Our goal is to find, among 11 crystals that contain scandium, a crystal with an elastic constant C33 of 160 GPa, to within 10 GPa. The elastic constant C33 is calculated with PET-MAD-S 1.6 in UPET 0.3.1, one candidate at a time.

From earlier calculations, we already know the mean nearest-neighbour distance of each candidate:

```
candidate,mean nearest-neighbour distance (Å)
ScAl2GaN4 (P4mm),2.001
ScAl2B3N6 (P31m),1.658
ScAgS2 (P-42_1m),2.551
ScAs2S4I (P4/mmm),2.535
YSc2Al2N5 (R-3m),2.173
Sc3AlIn2N6 (P3m1),2.060
ScTi5 (P-62m),2.902
ScTaP2 (P-3m1),2.559
YScN2 (P4/mmm),2.355
Sc2InN3 (P4/mmm),2.245
Sc2AlGaSb4 (P4/mmm),2.905
```

We can use a trend from earlier results: among crystals that contain scandium, when the mean nearest-neighbour distance goes up, the elastic constant C33 mostly goes down. So when the elastic constant C33 should be lower, we pick a candidate whose mean nearest-neighbour distance is larger.

1. First up is YSc2Al2N5, with an elastic constant C33 of 460 GPa.
2. Too high. Sc2AlGaSb4, whose mean nearest-neighbour distance is 2.905 Å, is larger in mean nearest-neighbour distance and gives 134 GPa.
3. If we draw a straight line through the last two points, the target sits near a mean nearest-neighbour distance of 2.847 Å. The nearest remaining candidate is ScTi5, at 2.902 Å, which gives 164 GPa.

This is the crystal we were looking for, so the search ends here.